Memo: which of the crystals that contain scandium meets the wanted formation energy

The question is which of 14 crystals that contain scandium has a formation energy of -0.413 eV/atom, within 0.080 eV/atom. I calculate the formation energy with PET-MAD-S 1.6 in UPET, one candidate at a time. The table below gives the known mean atomic mass of each candidate.

```json
[
  {"candidate": "Sc2GeTe4", "structure": "R-3m", "mean atomic mass (u)": 96},
  {"candidate": "ScInAg2F6", "structure": "Fm-3m", "mean atomic mass (u)": 49},
  {"candidate": "Sc2AlIn3N6", "structure": "C2/m", "mean atomic mass (u)": 45},
  {"candidate": "YScN2", "structure": "Cm", "mean atomic mass (u)": 40},
  {"candidate": "Sc4GaN5", "structure": "R-3m", "mean atomic mass (u)": 32},
  {"candidate": "Sc3InB2N6", "structure": "C2", "mean atomic mass (u)": 30},
  {"candidate": "ScRe2", "structure": "P6_3/mmc", "mean atomic mass (u)": 139},
  {"candidate": "Sc2GeTe2Se2", "structure": "Imm2", "mean atomic mass (u)": 82},
  {"candidate": "Sc3Ga2N5", "structure": "C2/m", "mean atomic mass (u)": 34},
  {"candidate": "ScCuTe2", "structure": "R-3m", "mean atomic mass (u)": 91},
  {"candidate": "Sc2B3N5", "structure": "C2", "mean atomic mass (u)": 19},
  {"candidate": "LaScF6", "structure": "P2/m", "mean atomic mass (u)": 37},
  {"candidate": "ScSn2", "structure": "cubic Laves", "mean atomic mass (u)": 94},
  {"candidate": "ScAl2BN4", "structure": "P3m1", "mean atomic mass (u)": 21}
]
```

For crystals that contain scandium, earlier results link a higher mean atomic mass to a higher formation energy in most cases. That guided which candidate I took. First run: Sc3InB2N6, giving -0.899 eV/atom. The value lies below the target, which points to a higher mean atomic mass. The next candidate is Sc2AlIn3N6, with 45 u, and it yields -0.881 eV/atom. Below the target, so next comes ScInAg2F6, whose mean atomic mass is higher at 49 u. It gives -2.365 eV/atom. This is against the rule of thumb: ScInAg2F6 lies further from the target than before. Other factors besides mean atomic mass play a part, so I keep searching. Since the result is below the target, I picked a crystal with a higher mean atomic mass: Sc2GeTe4, at 96 u. It gives -0.364 eV/atom. That matches the target of -0.413 eV/atom, and the search ends after four runs.